At which number of layers does the band gap of SnS2 (P6_3mc) come to 1.560 eV, within 0.040 eV? This is determined here with revPBE+D3(BJ) calculations carried out in CP2K. The calculations are possible at the settings 1, 2, 3 and 5 layers and at no others.

Starting at 2 layers, the calculation returns 1.284 eV. With the value below the target and only one run available, it is not clear in which direction to proceed, so the setting is tried at 5 layers as well. This gives 0.847 eV. This moved away from the target, and the search therefore turns to the other side, to 1 layer, where the result is 1.555 eV. With 1.555 eV at 1 layer, the target of 1.560 eV is met, after three runs in total.